Among 12 sheets that contain sulfur, we look for one whose electron affinity lies within 0.06 eV of 4.25 eV. The calculations use VASP 6.6.1 at the LDA level, one candidate at a time. Before these calculations, all structures had been relaxed with PBE+D3(BJ).

Earlier calculations give the following values of band gap for the candidates.

| candidate | form | band gap (eV) |
|---|---|---|
| Sb2S3 | 3 layers | 1.1 |
| Bi2Se2S | 3 layers | 0.3 |
| NbS2Cl2 | single layer | 1.6 |
| ZnCdP2S6 | single layer | 2.0 |
| ZrHf2Se3S3 | 2 layers | 0.5 |
| As4Se3S3 | single layer | 0.8 |
| SnS2 | 5 layers | 1.2 |
| WSeS | 4 layers | 0.7 |
| TiSn4S10 | 2 layers | 0.5 |
| Hf3SeS5 | single layer | 0.9 |
| BiSbS3 | single layer | 0.7 |
| ZrS2 | 3 layers | 0.8 |

Earlier results for sheets that contain sulfur show that those with a larger band gap mostly have a smaller electron affinity, and this guides the choice of the next candidate.

The first candidate is Bi2Se2S, with a calculated electron affinity of 5.44 eV.

Since the value is too high, SnS2 is tried next because of its larger band gap of 1.2 eV. Its result is 5.55 eV.

Against the rule of thumb, SnS2 takes the value further from the target. Clearly the band gap is not all that matters, and the search goes on. As the value exceeds the target, a crystal with a larger band gap is chosen next. This is ZnCdP2S6, at 2.0 eV, and the result is 4.26 eV.

That matches the target within the tolerance, and the search stops.